The aim of this search is to find the number of layers at which the band gap of GeSe (Pnma) reaches 1.161 eV, within 0.010 eV. Each run is an optB88-vdW calculation in VASP. The crystal structures used here were relaxed beforehand with rev-vdW-DF2. Only the settings 1, 2, 3 and 4 layers can be computed.

A first run is made at 2 layers. It gives 1.036 eV.

That is lower than needed. To find out which way to go, a second run is made at 1 layer, with the result 1.163 eV. The run at 1 layer gives 1.163 eV, which meets the target of 1.161 eV. The search took two runs.